The mean nearest-neighbour distance of HfTi3O8 (Cm) is calculated at several values of biaxial strain in the (100) plane with PBE in VASP, until it reaches 1.8734 Å to within 0.0004 Å. Results can only be obtained for -1.5, -1, -0.5 and 0 %.

At −1 %, the first calculation gives 1.8764 Å.

At this stage the result is too high. It is known that stretching a crystal usually moves its atoms apart, so the search moved to −1.5 %, which gave 1.8736 Å.

That is close enough to the target of 1.8734 Å, and the search stops after two runs.